The question here is at which share of I replaced by Br the formation energy of ThPbI6 (P-31c) reaches −1.61 eV/atom, within 0.02 eV/atom. I answered it with r2SCAN calculations in the unnamed code. Only a fixed set of settings could be run, namely 0, 16.7, 66.7, 91.7 and 100 %.

The starting point was 100 %, where the value came out as −1.76 eV/atom. Since the first result, taken at the outermost setting, was too low, only one direction was left to explore. The next run used 91.7 % and returned −1.72 eV/atom. From a straight line through the previous two runs, I estimated about 68.9 %. The nearest setting available was 66.7 %, where the value came out as −1.62 eV/atom. With this value inside the tolerance, I ended the search, having made three runs.